**The formation energy of crystals of space group R3m that contain phosphorus and a search for a set value**

We look for a crystal among 16 crystals of space group R3m that contain phosphorus with a formation energy of -0.51 eV/atom. A result within 0.03 eV/atom counts. Each candidate is calculated on its own with vdW-DF-C09 in SIESTA.

The mean atomic mass of each candidate is already known. It is listed below.

```
candidate   mean atomic mass (u)
GaIn4As3P2                    82
GaIn3As2P2                    78
AlGa4P5                       46
InBSbP                        70
Ga7As3P4                      60
BSbAsP                        60
Al5As2P3                      38
Ga8SbAs2P5                    62
SiPbP2                        74
AlSbAsP                       64
In8SbAs2P5                    84
In5As2P3                      82
Al2PN                         25
In7As3P4                      82
Ga5As2P3                      59
Al8SbAs2P5                    40
```

The choice was guided by earlier results for crystals of space group R3m that contain phosphorus. In that group, those with a higher mean atomic mass mostly have a higher formation energy. The first candidate is Al2PN. Its formation energy comes out as -0.80 eV/atom. This is too low. So we pick a crystal with a higher mean atomic mass: AlGa4P5, with 46 u. It gives -0.42 eV/atom. The last two results give a linear estimate of about 41 u for the mean atomic mass. Among those left, Al8SbAs2P5 is nearest, at 40 u. It gives -0.49 eV/atom. The value is close enough to -0.51 eV/atom. This crystal is the answer.